Which of 12 crystals that contain indium has a minimum direct gap of 2.7 eV, within 0.1 eV? This is answered by calculating the minimum direct gap of one candidate at a time, with LDA in SIESTA. Before these calculations, all structures were relaxed with a different method, PBEsol. Below, the candidates are listed with their mean atomic mass, which did not need to be calculated for the search.

```
candidate    structure  mean atomic mass (u)
ScAlInN3          P3m1                  38.1
MgAlInO4           R3m                  32.9
Sc3In5N8          P222                  51.3
Al3In2SbAs4        R3m                  73.2
AlGaIn2O6           R3                  42.2
Ga5InN6             R3                  45.6
GaInP2            P3m1                  61.6
AlInAsP            R3m                  61.9
Al2InAs3         I-4m2                  65.6
Ga2InN3          P-3m1                  49.4
Al2Ga3InN6        P3m1                  38.5
Y2ScInN4           R3m                  49.2
```

Among crystals that contain indium, earlier results suggest that the minimum direct gap mostly falls as the mean atomic mass rises. The search uses this to choose the next candidate. First, Ga5InN6 is calculated. Its minimum direct gap is 1.5 eV. To bring the result up, the search picks a crystal with a lower mean atomic mass: MgAlInO4 (32.9 u). It gives 2.8 eV. With this result the search is complete. It took two runs in total.